## Search for a wanted electron affinity among films with (100) faces

Out of 12 films with (100) faces, one with an electron affinity of 3.30 eV is wanted, within 0.10 eV. The electron affinity of each candidate is calculated separately, with PBE0@PBE in GPAW. All calculations used structures that had been relaxed beforehand with PBE.

The following table gives the band gap of the candidates, based on earlier calculations.

```json
[
  {"candidate": "AlGa2P2N(100)", "crystal structure": "Imm2", "film": "7.3 Å", "band gap (eV)": 1.919},
  {"candidate": "Al4GaAs2P3(100)", "crystal structure": "Imm2", "film": "7.9 Å", "band gap (eV)": 2.661},
  {"candidate": "In5AsP4(100)", "crystal structure": "Imm2", "film": "8.5 Å", "band gap (eV)": 2.286},
  {"candidate": "Na4ZrCO6(100)", "crystal structure": "C2", "film": "9.3 Å", "band gap (eV)": 5.066},
  {"candidate": "SiO2(100)", "crystal structure": "I4_1/amd", "film": "5.3 Å", "band gap (eV)": 6.609},
  {"candidate": "Al3Ga2As2P3(100)", "crystal structure": "Imm2", "film": "5.9 Å", "band gap (eV)": 1.702},
  {"candidate": "MgZnF4(100)", "crystal structure": "Cmmm", "film": "16.8 Å", "band gap (eV)": 7.392},
  {"candidate": "AlGa2P3(100)", "crystal structure": "Cmc2_1", "film": "17.5 Å", "band gap (eV)": 2.959},
  {"candidate": "LaNbSi2O8(100)", "crystal structure": "I-4m2", "film": "3.5 Å", "band gap (eV)": 4.160},
  {"candidate": "AlNO4(100)", "crystal structure": "I-4", "film": "6.9 Å", "band gap (eV)": 5.145},
  {"candidate": "AlGaWO6(100)", "crystal structure": "P-42_1m", "film": "4.6 Å", "band gap (eV)": 5.105},
  {"candidate": "AlGa4P5(100)", "crystal structure": "Imm2", "film": "5.8 Å", "band gap (eV)": 1.802}
]
```

Earlier results for films with (100) faces show that those with a larger band gap mostly have a smaller electron affinity. This guides the choice of candidates.

A first calculation for In5AsP4(100) gives an electron affinity of 3.60 eV. This is too high, so the next candidate has a larger band gap: AlGa2P3(100), whose band gap is 2.959 eV. It gives 3.25 eV. This is the crystal the search was looking for.